## A numerical search through crystals of three elements for a wanted effective hole mass

The question is which of 10 crystals of three elements has an effective hole mass of 0.316 mₑ, within 0.050 mₑ. I calculate the effective hole mass for one candidate at a time with RPBE in Quantum ESPRESSO 7.5. Before these calculations, I had relaxed the crystal structures with PBE.

For each candidate the band gap is available from earlier calculations and is listed here.

```
candidate  structure  band gap (eV)
Ca3Se2S         P3m1            2.2
Al2SbAs          R3m            0.4
ScTaO4        P2_1/c            3.8
Ga3InP4          R3m            1.0
InPS4            I-4            2.5
ScInN2          R-3m            1.9
TiSiC2           R3m            1.3
Ga3AlN4           Pm            2.3
Al4As3P        P-43m            1.5
AlInO3           R3c            2.4
```

Guide for the search: among crystals of three elements, earlier results show that a larger band gap mostly comes with a larger effective hole mass.

For the first candidate, TiSiC2, the result is 1.443 mₑ. Since the result exceeds the target, I choose Al2SbAs, with a smaller band gap of 0.4 eV. It yields 0.189 mₑ. The value is below the target. I move to Ga3InP4, whose band gap is larger (1.0 eV), and obtain 0.224 mₑ. Outcome: no crystal found. The window for the band gap set by the results and the search rule runs from 1.0 eV to 1.3 eV, and I have no untried candidate inside it. Closest result: Ga3InP4, 0.224 mₑ.